Target: elastic constant C11 of 75.4 GPa, tolerance 10.0 GPa. Candidates: 12 crystals of two elements. Method: rSCAN. Program: VASP. Calculations are made one candidate at a time. Earlier calculations give the following values of mean nearest-neighbour distance for the candidates.

```json
[
  {"candidate": "CdO", "structure": "rock salt", "mean nearest-neighbour distance (Å)": 2.3587},
  {"candidate": "MgO", "structure": "rock salt", "mean nearest-neighbour distance (Å)": 2.0935},
  {"candidate": "SnO2", "structure": "rutile", "mean nearest-neighbour distance (Å)": 2.0560},
  {"candidate": "ZrAs", "structure": "rock salt", "mean nearest-neighbour distance (Å)": 2.7267},
  {"candidate": "AlN", "structure": "wurtzite", "mean nearest-neighbour distance (Å)": 1.8843},
  {"candidate": "SnC", "structure": "zinc blende", "mean nearest-neighbour distance (Å)": 2.1849},
  {"candidate": "ZrC", "structure": "zinc blende", "mean nearest-neighbour distance (Å)": 2.2013},
  {"candidate": "TiPd3", "structure": "Cu3Au type", "mean nearest-neighbour distance (Å)": 2.7535},
  {"candidate": "SiGe", "structure": "zinc blende", "mean nearest-neighbour distance (Å)": 2.4052},
  {"candidate": "InAs", "structure": "zinc blende", "mean nearest-neighbour distance (Å)": 2.6458},
  {"candidate": "GaAs", "structure": "zinc blende", "mean nearest-neighbour distance (Å)": 2.4524},
  {"candidate": "VN", "structure": "rock salt", "mean nearest-neighbour distance (Å)": 2.0485}
]
```

Selection rule, valid for crystals of two elements: a larger mean nearest-neighbour distance mostly indicates a lower elastic constant C11, according to earlier results.

The first candidate is GaAs. Its elastic constant C11 is 124.0 GPa. Above target. Selecting a larger mean nearest-neighbour distance: InAs, mean nearest-neighbour distance 2.6458 Å, result 77.9 GPa. This is the crystal that was looked for. No further candidates are examined.